**Finding the pressure that gives ZnS (P4_2/mnm) a set band gap**

At which pressure does the band gap of ZnS (P4_2/mnm) reach 2.28 eV, within 0.01 eV? PBEsol calculations in the unnamed plane-wave code answer this. Calculations are limited to the settings -2, -1, 0, 0.3, 0.7, 1.5, 3, 5, 7.5 and 10 GPa.

Starting point: 0 GPa, giving 2.24 eV.
That is too low, and one run does not show which way to go, so a second run follows at 3 GPa: 2.39 eV.
The linear estimate from the last two runs is about 0.80 GPa, so the next run is at 0.7 GPa, the closest available setting: 2.28 eV.
That meets the target 2.28 eV within the tolerance. Search complete after three runs.

Table of the runs described above, in the order made:

```
pressure (GPa)  band gap (eV)
0                        2.24
3                        2.39
0.7                      2.28
```